The target is a maximum zone-centre phonon frequency without LO shift of 434.10 cm⁻¹ ± 0.70 cm⁻¹ for WSi2 (I4/mmm). The required pressure is found from PET-OMat-S runs in UPET. The accessible settings are restricted to 0, 2, 4 and 6 GPa.

We begin at 4 GPa and obtain 444.50 cm⁻¹. A second point is needed, as the value is too high and its trend unknown. At 0 GPa, it is 434.16 cm⁻¹. With this result within tolerance, the search for 434.10 cm⁻¹ ends.